Adjusting pressure to reach a target change in volume per atom for C (diamond)

Which pressure gives C (diamond) a change in volume per atom of −2.50 %, within 0.10 %? Each run is a PBEsol calculation in Quantum ESPRESSO 7.5. The available settings are 4, 8, 12 and 16 GPa, and no runs can be made at other values.

Run 1 at 4 GPa yields −0.87 %. With the first run at one end of the range and its value too high, there is only one direction left to search. 8 GPa comes next and yields −1.71 %. On a straight line through the last two runs, the target falls at about 11.8 GPa. The run at 12 GPa, closest to that, gives −2.52 %. This meets the target within the tolerance, and no further runs are needed.